### A search among crystals of space group I-4m2 for a chosen lattice thermal conductivity at 300 K

In this section I look among 9 crystals of space group I-4m2 for one whose lattice thermal conductivity at 300 K is 7 W/(m K), to within 1 W/(m K). Each candidate was calculated in turn with PET-OMat-S+D3(BJ), using UPET. I begin with the Debye temperature of the candidates, known from earlier calculations and given in the table below.

| candidate | elastic Debye temperature (K) |
|---|---|
| NbAlO4 | 554 |
| MgZn2Te2Se | 214 |
| Al2InAsP2 | 372 |
| Al2BAsP2 | 519 |
| Zn2HgTe2Se | 190 |
| NbGaO4 | 416 |
| Al2GaAsP2 | 435 |
| Al2GaP2N | 554 |
| Mg3TeSe2 | 211 |

To choose among the candidates, I rely on a trend seen in earlier results for crystals of space group I-4m2: where the Debye temperature is higher, the lattice thermal conductivity at 300 K is mostly higher as well.

1. For Al2BAsP2, the first candidate, I obtain 27 W/(m K).
2. Too high. The next choice is therefore Al2InAsP2, with a lower Debye temperature of 372 K. Its result is 28 W/(m K).
3. The result for Al2InAsP2 does not follow the rule of thumb and lies further from the target. The Debye temperature is therefore not the only factor, and I continue. Since the value exceeds the target, the next candidate should have a lower Debye temperature. I chose Zn2HgTe2Se (190 K) and obtained 1 W/(m K).
4. A straight line through the last two results puts the target at a Debye temperature of about 230 K. Of the remaining candidates, MgZn2Te2Se comes nearest, at 214 K, and it gives 7 W/(m K).

The search is over: this is the crystal that meets the target of 7 W/(m K).